# Finding a crystal with a chosen Debye temperature among crystals of three elements

Calculations with PBE in VASP 6.6.1 are used to find which of 16 crystals of three elements reaches a Debye temperature of 398.2 K, within 20.0 K. We go through the candidates one by one. The mean atomic mass is already known for every candidate. It is listed below.

| candidate | structure | mean atomic mass (u) |
|---|---|---|
| SrAs2O6 | P-31m | 37 |
| CsHgCl3 | cubic perovskite | 88 |
| SiSn3O8 | R-3 | 43 |
| ScAlN2 | R-3m | 25 |
| TaHgO3 | cubic perovskite | 86 |
| MgCdO2 | P4/mmm | 42 |
| Fe2CoAu | Pmmm | 92 |
| Al4As3P | Pm | 45 |
| Mg3SnSe4 | Pm-3m | 63 |
| Ba2Ta2O7 | Fd-3m | 68 |
| Cd3PbSe4 | Pm-3m | 108 |
| Hg2SeS | R-3m | 128 |
| Zr3NbN4 | Pm-3m | 53 |
| Cu4Br3Cl | Pm-3m | 66 |
| Li2ZrN2 | P-3m1 | 27 |
| Al2SbP | P-4m2 | 52 |

A trend from earlier results guides the choice. Among crystals of three elements, those whose mean atomic mass is higher mostly have a Debye temperature that is lower.

We start the search with Cu4Br3Cl and obtain 162.7 K. The value is below the target. We therefore choose SrAs2O6, which has a lower mean atomic mass of 37 u, and obtain 493.9 K. Following the straight line through the last two results leads to a mean atomic mass near 45 u. The best match left is Al4As3P, at 45 u. Its value is 393.1 K. That value is near enough to the target, and we stop here with this crystal.